Finding the pressure that gives Si2Sn3Pb3 (Pmm2) a target lattice parameter c

To find the pressure at which Si2Sn3Pb3 (Pmm2) has a lattice parameter c of 13.112 Å (within 0.010 Å), I ran a series of PBEsol calculations in Quantum ESPRESSO 7.5. No settings other than 0, 0.5, 1 and 2 GPa can be used for the runs.

At 0.5 GPa, the calculation gives 13.164 Å. Because pressure usually shortens the lattice parameters, and the current value is too high, the appropriate next step is 2 GPa. The run there gives 13.015 Å. Drawing a straight line through the two most recent points puts the target near 1.02 GPa, so the next run is at 1 GPa, the closest setting available, and it yields 13.111 Å. This meets the target within the tolerance. The search is complete after three runs.

All of the runs discussed so far are collected in the following table, in the sequence in which they were performed.

\begin{tabular}{lr}
\hline
pressure (GPa) & c (Å) \\
\hline
0.5 & 13.164 \\
2 & 13.015 \\
1 & 13.111 \\
\hline
\end{tabular}